The pressure of Ag (diamond) should come to -1.9 GPa, within 0.2 GPa. The question is which volume per atom achieves this. Runs with PBEsol in VASP are used to find out. Only 22.285, 22.872, 24.193, 25.293, 27.516, 28.592 and 29.691 Å³ can be used. Other settings are not available for runs.

The search starts at 24.193 Å³. The result is 7.5 GPa.

So far the result is too high. Since a smaller volume means a higher pressure, the search moves to 28.592 Å³. That run gives -1.5 GPa.

The change helped but was not enough. A run further on, at 29.691 Å³, gives -2.6 GPa.

No available setting reaches -1.9 GPa within the tolerance. The target lies between the results of 28.592 Å³ and 29.691 Å³, which are neighbours. Of these, 28.592 Å³ is closer, at -1.5 GPa. The line joining the two results meets the target at about 28.99 Å³.